## Selecting from crystals of three elements by longitudinal speed of sound

Which of 11 crystals of three elements has a longitudinal speed of sound of 8.70 km/s, to within 0.20 km/s? We calculate the longitudinal speed of sound with PBEsol in the unnamed plane-wave code, one candidate at a time.

For each candidate the mean atomic mass is known in advance, as shown in the following table.

```
candidate  structure  mean atomic mass (u)
Al4CoIr2        R-3m                 78.76
Ni2BC           Amm2                 35.05
Mg2Cd3Te5      I-4m2                102.38
AlFeO3           R32                 26.16
LaIrGe        I4_1md                134.59
SrAgO2        P4/mmm                 56.87
MgCr2Se4      spinel                 63.45
GeSn2Te4        C2/m                117.21
InCuTe2        I-42d                108.39
Cs2PtI4       P4/mmm                138.36
AlGa2P3        I-4m2                 43.23
```

Earlier results for crystals of three elements show that those with a higher mean atomic mass mostly have a lower longitudinal speed of sound. This guides the choice of the next candidate.

The first candidate is SrAgO2, with a longitudinal speed of sound of 5.21 km/s.

To bring the value up, we pick AlFeO3, whose mean atomic mass of 26.16 u is lower. This yields 8.59 km/s.

That matches 8.70 km/s within the tolerance, so this crystal is the one sought, found after two runs.